### Finding the thickness of a film with (100) faces that gives TiSi (Cmmm) a target work function

Which thickness of a film with (100) faces brings the work function of TiSi (Cmmm) to 3.666 eV, within 0.005 eV? The answer is sought with WC in SIESTA. Calculations are available only at the following settings: 5.5, 7.3, 9.1 and 10.9 Å.

At 10.9 Å, the result is 3.652 eV. The opening run took the outermost setting and fell short of the target. This leaves a single direction open. Moving to 7.3 Å gives 3.692 eV. The results at 7.3 Å and 10.9 Å enclose the target. A run at 9.1 Å gives 3.668 eV. Here the result meets the tolerance, and the search ends.